Task: find the pressure at which the density of TaVO5 (Cmmm) reaches 4.47 g/cm³, within 0.01 g/cm³. Calculations with PBEsol in the unnamed plane-wave code answer this. At 0, 1.5, 3, 4.5 and 6 GPa a run is possible, and at no other setting.

Starting at 0 GPa yields 4.33 g/cm³. So far the result is too low, and pressure raises the density. That points to 1.5 GPa, which gives 4.37 g/cm³. Right direction, too short a step. Moving on to 3 GPa gives 4.42 g/cm³. By a linear estimate, the target lies near 4.5 GPa. The next run uses the nearest setting, 4.5 GPa, and returns 4.47 g/cm³. Here the search ends, since the result is within the tolerance.